**Finding the thickness of a film with (001) faces at which Na2S (Pnma) reaches a wanted ionisation energy**

Using VASP with PBEsol, we search for the thickness of a film with (001) faces at which the ionisation energy of Na2S (Pnma) equals 3.942 eV, allowing 0.010 eV. Runs can be performed at 4.2, 8.3, 12.5 and 16.6 Å, but not at any intermediate setting.

Our first run is at 12.5 Å and gives 3.916 eV. The result falls short of the target, and with one point the direction is unclear. At 4.2 Å we obtain 3.076 eV. We reverse direction and run at 16.6 Å, obtaining 3.945 eV. That result meets the target of 3.942 eV within the tolerance, and we stop after three runs.